**Finding the biaxial strain in the (001) plane at which W2MoO9 (Cmmm) reaches a target mean nearest-neighbour distance**

At which biaxial strain in the (001) plane the mean nearest-neighbour distance of W2MoO9 (Cmmm) comes to 1.880 Å, within 0.001 Å, is settled here by calculations with PET-MAD-S 1.6 in UPET 0.3.1. Within this work, runs are possible at -2.25, -1.5, -0.75 and 0 % and at no other settings.

Starting at 0 %, the calculation gives 1.896 Å.

It is known that stretching a crystal usually moves its atoms apart. With the present value too high, the next run therefore uses −1.5 %, which yields 1.881 Å.

Since this result is close enough to the target of 1.880 Å, the search ends.